Among 10 crystals that contain phosphorus, a crystal with a band gap of 1.2 eV is sought, with a tolerance of 0.2 eV. Each candidate is calculated in turn, using PBE+D3(BJ) in Quantum ESPRESSO 7.5. The structures were not relaxed at the level used here. They were relaxed beforehand with PBE. For all candidates, the mean atomic mass is known in advance. It is listed in the following table.

| candidate | mean atomic mass (u) |
|---|---|
| AlPO4 (P2_1) | 20.3 |
| In5AsP3N (Cm) | 75.6 |
| GaPO4 (P3_121) | 27.4 |
| Al2InP3 (Pmm2) | 43.6 |
| Bi4PClO4 (C2/m) | 96.6 |
| GaAlP2 (P-4m2) | 39.7 |
| In4SbAs2P (Pm) | 95.2 |
| Bi4PIO4 (C2/m) | 105.8 |
| Bi4PBrO4 (C2/m) | 101.1 |
| Al2In2As3P (Fmm2) | 67.4 |

Among crystals that contain phosphorus, a higher mean atomic mass mostly goes with a smaller band gap, as earlier results show. The search uses this to choose the next candidate.

The search starts with In4SbAs2P, which gives 0.0 eV. Since the result is too low, In5AsP3N is chosen next for its lower mean atomic mass of 75.6 u. It yields 0.0 eV. Being below the target, this calls for a candidate with a lower mean atomic mass. Al2InP3, at 43.6 u, gives 1.5 eV. The result is above the target. The next candidate, Al2In2As3P, has a higher mean atomic mass of 67.4 u and gives 0.7 eV. The search ended after four runs without a match. The results so far and the rule that guided the search place the wanted crystal at a mean atomic mass between 43.6 u and 67.4 u. None of the untried candidates has a mean atomic mass in that interval. The closest result was that of Al2InP3, at 1.5 eV.